### Selection by formation energy among crystals of three elements

Of 12 crystals of three elements, the one whose formation energy equals -0.77 eV/atom to within 0.10 eV/atom is to be identified. Calculations are done singly, with PBEsol using CP2K 2026.2.

Earlier calculations provide the mean nearest-neighbour distance for every candidate, as given in the following table.

```
candidate                 mean nearest-neighbour distance (Å)
CuAu3Sn4 (Pmma)                                          2.77
BaLi2I4 (P-42m)                                          2.86
LiWO3 (cubic perovskite)                                 2.08
LuAlO3 (R3c)                                             1.94
Ba2HfO4 (I4/mmm)                                         2.25
HfTiSi (half-Heusler)                                    2.70
MgAlMo4 (C2/m)                                           2.67
PtRhSi (half-Heusler)                                    2.44
Ag5AuSn6 (P-3m1)                                         2.83
BaMgTe4 (P2_1/c)                                         2.96
Pt2SiGe (Pmn2_1)                                         2.47
V4CN3 (Cmmm)                                             2.02
```

For crystals of three elements, previous results indicate that the formation energy is mostly higher when the mean nearest-neighbour distance is larger. This is used to order the candidates.

The first calculation, for CuAu3Sn4, yielded -0.11 eV/atom. The value lies above the target. The next calculation was for MgAlMo4, which has a smaller mean nearest-neighbour distance (2.67 Å), and the result was 0.10 eV/atom. Against expectation, MgAlMo4 gave a result further from the target. The mean nearest-neighbour distance does not account for everything, and the search goes on. As the value is too high, the search moved to a smaller mean nearest-neighbour distance, choosing PtRhSi (2.44 Å). The calculation gave -0.77 eV/atom. The result matches the target of -0.77 eV/atom, so this is the crystal that was looked for. The search took three runs.